Which of 9 crystals of space group Pnma has a linear thermal expansion coefficient at 300 K of 18.0 ×10⁻⁶/K, within 0.7 ×10⁻⁶/K? We calculate the linear thermal expansion coefficient at 300 K with PET-OMAD-S in UPET, one candidate at a time.

Each candidate already has a calculated Debye temperature. The values are these:

| candidate | elastic Debye temperature (K) |
|---|---|
| MoP | 544.60 |
| NbPdSi | 416.91 |
| PbBr2 | 102.04 |
| PbCl2 | 141.87 |
| TiSi | 637.56 |
| CoB | 778.84 |
| TiPtSi | 401.24 |
| TiB | 885.37 |
| BaH2 | 236.39 |

The choice follows a trend seen in earlier results for crystals of space group Pnma. Those with a higher Debye temperature mostly have a smaller linear thermal expansion coefficient at 300 K. The first candidate is MoP, with a linear thermal expansion coefficient at 300 K of 6.2 ×10⁻⁶/K. The value is too low. Next comes BaH2, with a lower Debye temperature of 236.39 K, and it gives 17.9 ×10⁻⁶/K. The value falls within the tolerance, which makes this the crystal the search looks for.